Question: which volume per atom brings the pressure of LuH2 (fluorite) to 5.1 GPa, within 0.4 GPa? We use r2SCAN calculations in VASP 6.6.1 to find out. You can run the calculation at 9.957, 10.165, 10.58 and 10.787 Å³, but at no other setting.

The first run is at 10.787 Å³. It gives −3.0 GPa.

So far the result is too low. We use a known fact here: a smaller volume means a higher pressure. This points to 10.58 Å³, which gives −1.4 GPa.

A straight line through the last two runs reaches the target at about 9.74 Å³. The nearest available setting is 9.957 Å³. It gives 4.9 GPa.

The run at 9.957 Å³ gives 4.9 GPa. This is within the tolerance, so the search ends after three runs.

For reference, the table below lists the runs in the order in which they were carried out.

\begin{tabular}{lr}
\hline
volume per atom (Å³) & pressure (GPa) \\
\hline
10.787 & -3.0 \\
10.58 & -1.4 \\
9.957 & 4.9 \\
\hline
\end{tabular}